**Picking a crystal from the crystals that contain magnesium by its formation energy**

Target: a formation energy of −0.576 eV/atom, within 0.090 eV/atom, among 12 crystals that contain magnesium. Calculations are PBEsol in VASP, one candidate per run.

Listing the volume per atom of each candidate, taken from calculations done before:

```
candidate            volume per atom (Å³)
MgZr2ZnO6 (R3)                       11.5
SrMg2 (P6_3/mmc)                     30.4
Mg3AsN (Pnma)                        14.9
CaMg14Nb (P-6m2)                     22.7
MgZn3Se4 (I-42m)                     23.3
LiMg2Ag3 (P-3m1)                     16.9
MgZn2Hg (Heusler)                    17.5
Na2Mg2SbAs (Pmma)                    24.9
MgMnCd2S4 (Pm)                       23.2
MgCdSn2As4 (I-4)                     27.8
MgZn3Si2Ge2O12 (P1)                  11.3
MgSiGeSnN4 (Pm)                      12.6
```

I go by a trend among crystals that contain magnesium: a larger volume per atom usually comes with a higher formation energy.

The first candidate is MgZn3Se4, and its formation energy comes out as −0.793 eV/atom. The result is below the target, so I picked Na2Mg2SbAs, with a larger volume per atom of 24.9 Å³. Result: −0.559 eV/atom. Close enough to −0.576 eV/atom. This is the one.